Tuning the volume per atom of VMo3Te6S2 (Pmm2) by biaxial strain in the (010) plane

For VMo3Te6S2 (Pmm2) I looked for the biaxial strain in the (010) plane that gives a volume per atom of 22.825 Å³, accepting a deviation of up to 0.080 Å³. The calculations were done with rev-vdW-DF2 in Quantum ESPRESSO. For this check, calculations are possible at -3, -1.5, 0, +1.5 and +3 % only, and I cannot add intermediate settings.

At +3 % the result is 24.527 Å³. It is known that stretching a crystal usually gives it more volume. The value I have is too high, so I stepped to +1.5 % on the appropriate side and obtained 24.098 Å³. From the last two runs, a linear estimate points to about −3.0 %, so I chose −3 % as the nearest available setting. It gives 22.862 Å³. That meets the target within tolerance. I ended the search after three runs.